# Search for a target maximum zone-centre phonon frequency without LO shift among crystals of three elements

Calculations with PET-MAD-S 1.6 in UPET are used to identify, among 13 crystals of three elements, a crystal with a maximum zone-centre phonon frequency without LO shift of 340.58 cm⁻¹, within 20.00 cm⁻¹. Candidates are taken one at a time.

For each candidate, the mean atomic mass is known in advance. The values are:

```
candidate,mean atomic mass (u)
AlAuTe2 (I-42d),120
Y2Ga3N5 (Immm),46
LiGa2Pd (Heusler),63
WSiC2 (R3m),59
Sc3InN4 (P-6m2),38
AgBiSe2 (R-3m),119
Pd2Pt4Ge3 (Amm2),135
RuOsAs4 (P2/m),98
BaSrF4 (R-3m),50
Li2TiF6 (P4_2/mnm),20
NbMo3N4 (C2/m),55
InPt6P (P4/mmm),165
Ba2SnS4 (Ama2),75
```

Earlier results for crystals of three elements show that a higher mean atomic mass mostly goes with a lower maximum zone-centre phonon frequency without LO shift. This tendency guided the choice of candidates.

The search begins with NbMo3N4, which gives 559.64 cm⁻¹. The value exceeds the target. The next candidate therefore has a higher mean atomic mass: RuOsAs4, at 98 u, which gives 312.76 cm⁻¹. To raise the result, a candidate with a lower mean atomic mass is selected: Ba2SnS4 (75 u), giving 343.70 cm⁻¹. Its value lies within the tolerance, and it is thus the crystal sought.